This section looks at the mean nearest-neighbour distance of Al5CoCu3 (P2/m). We look for the pressure where it equals 2.345 Å, within 0.002 Å. All runs use PBEsol in VASP. Only the following settings are possible for the runs: 0, 2, 4 and 6 GPa.

The first run is at 0 GPa. It gives 2.383 Å. The value so far is too high. We know that pressure usually brings the atoms closer together. So the next run used 4 GPa. It gave 2.358 Å. From the last two runs, a straight line puts the target near 6.1 GPa. We use 6 GPa, which is nearest. This gives 2.346 Å. So the target of 2.345 Å is met within the tolerance. It took three runs.